The goal is an elastic constant C13 of 196.2 GPa, within 6.0 GPa. There are 12 crystals that contain hafnium to choose from, and each is calculated with SevenNet-l3i5 in SevenNet 0.13.0 only when needed.

Known from earlier calculations, the volume per atom of each candidate is given in the following table.

| candidate | volume per atom (Å³) |
|---|---|
| Hf4CrCN4 (R3m) | 11.4 |
| Hf3Zn2Au (P-3m1) | 18.9 |
| Hf3Ti3Si2C4 (P3m1) | 13.4 |
| Hf2TaNb2C5 (R3m) | 11.8 |
| Hf2VC3 (P-3m1) | 11.4 |
| Sr3Hf2NbO9 (P4/mmm) | 14.0 |
| Hf2CrN3 (P-3m1) | 10.6 |
| Zr4HfO10 (R-3m) | 11.3 |
| BaHfFe2O6 (R3) | 12.9 |
| Hf4AlGeC2 (P-6m2) | 16.5 |
| HfTaNbSi3 (I4mm) | 17.8 |
| MgHfAs2 (I-42d) | 28.1 |

Earlier results for crystals that contain hafnium show that those with a larger volume per atom mostly have a lower elastic constant C13, and this guides the choice.

The first candidate is Hf2TaNb2C5, with an elastic constant C13 of 184.6 GPa. Since the result is too low, we pick a crystal with a smaller volume per atom, namely Hf2CrN3 (10.6 Å³), and get 220.3 GPa. The result is too high, so the search moves to a larger volume per atom. For Hf4CrCN4, with 11.4 Å³, the value is 170.2 GPa. Too low. A smaller volume per atom is needed, so Zr4HfO10 (11.3 Å³) is next, giving 194.6 GPa. That is within the tolerance, so this crystal is the answer, found after four runs.